Using PET-OMat-S in UPET, we search 11 crystals of space group P-6 for one with an elastic constant C12 of 78.69 GPa, allowing a deviation of 7.00 GPa. Candidates are calculated one at a time. From earlier calculations, the candidates have the following values of volume per atom.

```
candidate   volume per atom (Å³)
CaHgGeSe3                  32.38
Ta2MoN3                    11.31
Ti6FeTeS                   15.96
Ta2NbN3                    11.64
Ca2CuS3                    27.55
TaAlN2                     10.76
Ca3Ag3BiP2                 22.51
Ti6AlBSb                   16.27
Ge3Sn3N8                   14.66
Ca3Ag3As2P                 21.31
Ti6SiSnB                   15.84
```

Earlier results for crystals of space group P-6 show that those with a larger volume per atom mostly have a lower elastic constant C12. We use this to guide the choice of the next candidate. The search starts with Ca3Ag3BiP2, which gives 37.23 GPa. Since the result is below the target, we look for a smaller volume per atom. Ti6AlBSb, at 16.27 Å³, gives 75.45 GPa. This result meets the tolerance, so this crystal is the one we wanted.